### A target Young's modulus among crystals of space group P3m1

We are looking among 9 crystals of space group P3m1 for one with a Young's modulus of 264.0 GPa, give or take 10.0 GPa. Each candidate is calculated separately with PET-MAD-S 1.6 in UPET.

Earlier calculations provide the mean nearest-neighbour distance for every candidate, listed in the following table.

| candidate | mean nearest-neighbour distance (Å) |
|---|---|
| Na3Li3Bi2 | 2.9833 |
| Nb2VCN2 | 2.1737 |
| Sc3AlGa2N6 | 1.9756 |
| Al5GeSn2 | 2.7273 |
| TaNbC2 | 2.2316 |
| Nb4As3C | 2.5053 |
| Ga5BAs2N4 | 1.9430 |
| Al3GaSb2As2 | 2.5198 |
| Ti3TaAl2N2 | 2.2754 |

Among crystals of space group P3m1, a larger mean nearest-neighbour distance has mostly gone with a lower Young's modulus in earlier results. That guides which candidate we try. First up is Nb2VCN2, which gives 467.5 GPa. That is too high, so the next pick has a larger mean nearest-neighbour distance: Al5GeSn2, at 2.7273 Å. It gives 37.2 GPa. A linear estimate through the last two points suggests a mean nearest-neighbour distance near 2.4355 Å. Nb4As3C, with 2.5053 Å, is the nearest candidate left, and it gives 260.5 GPa. That is close enough to 264.0 GPa. This crystal is the answer, and the search took three runs.